Candidates from a set of 11 crystals that contain gallium are calculated in turn, with PET-MAD-S 1.6 in UPET 0.3.1, until one has a formation energy within 0.0400 eV/atom of -0.6928 eV/atom.

Values of the volume per atom from earlier calculations are given below for all candidates.

```
candidate,volume per atom (Å³)
Sc2Ga2InN5 (R-3m),10.757
ScGaN2 (C2/m),10.423
Al3Ga2InAs2P4 (P1),21.991
Ti6Al5Ga (C2/m),15.988
GaIn3Sb4 (R3m),33.502
GaInSe3 (P6_3/mmc),24.893
Al5Ga3N8 (P3m1),10.783
AlGaIn4P6 (Cm),23.819
AlGa2In3AsN5 (P3m1),14.972
Sc2Al3GaIn2N8 (C2/m),10.188
Al2GaIn3N6 (Cm),12.918
```

Previous results for crystals that contain gallium relate the two properties. Those with a larger volume per atom mostly have a higher formation energy, and this directs the choice.

For the first candidate, AlGa2In3AsN5, the calculated formation energy is -0.2961 eV/atom. Since the value is too high, the search moves to a smaller volume per atom. Sc2Al3GaIn2N8, with 10.188 Å³, gives -1.0315 eV/atom. By a linear estimate from the last two results, the target corresponds to a volume per atom near 12.391 Å³. Al2GaIn3N6, with 12.918 Å³, is the closest remaining candidate and gives -0.6952 eV/atom. This crystal fulfils the condition. The search ends after three runs.